This memo reports a search among 15 films with (001) faces that contain hydrogen for one with an ionisation energy of 6.7 eV, to within 0.2 eV. Candidates are calculated one after another with PBEsol using Quantum ESPRESSO 7.5. Known values of the band gap, from earlier calculations, are as follows.

\begin{tabular}{lrrr}
\hline
candidate & crystal structure & film & band gap (eV) \\
\hline
NaAsHF5(001) & – & 8 Å, H at the surface & 5.57 \\
AlHO2(001) & Pa-3 & 4.8 Å & 4.32 \\
Rb2CaH3Cl(001) & – & 15 Å, Cl at the surface & 3.36 \\
KH(001) & – & 11 Å, K at the surface & 3.12 \\
NaBH4(001) & P4\_2/nmc & 11.6 Å & 5.79 \\
Rb2CaH3Br(001) & – & 15 Å, Br at the surface & 3.39 \\
KNaH2(001) & – & 11 Å, Na at the surface & 2.76 \\
Rb2CaH4(001) & – & 15 Å, H at the surface & 3.01 \\
RbKH2(001) & – & 11 Å, Rb at the surface & 2.52 \\
RbH(001) & rock salt & 11.9 Å & 2.78 \\
Sr10H2N5F3(001) & – & 13 Å, H at the surface & 1.32 \\
Rb2CaH3F(001) & – & 15 Å, F at the surface & 2.92 \\
Li3AgHN(001) & – & 10 Å, Ag at the surface & 1.13 \\
CsKH2(001) & – & 11 Å, Cs at the surface & 1.42 \\
Li3CuHN(001) & – & 10 Å, Cu at the surface & 0.59 \\
\hline
\end{tabular}

Among films with (001) faces that contain hydrogen, a larger band gap has mostly gone with a higher ionisation energy in earlier results, and the search uses this as a guide.

First up is Li3AgHN(001), at 4.8 eV. That is too low, so a crystal with a larger band gap is next: RbH(001), with a band gap of 2.78 eV. It gives 3.5 eV. Against expectation, RbH(001) lands further from the target. Band gap alone does not decide the outcome, and the search goes on. With the result too low, the search moves to NaAsHF5(001), whose band gap is 5.57 eV, a larger value. It yields 8.2 eV. The next choice follows a straight line through the last two results, which reaches the target at a band gap near 4.68 eV. Nearest remaining is AlHO2(001) (4.32 eV), with 6.8 eV. That matches the target of 6.7 eV, and the search ends after four runs.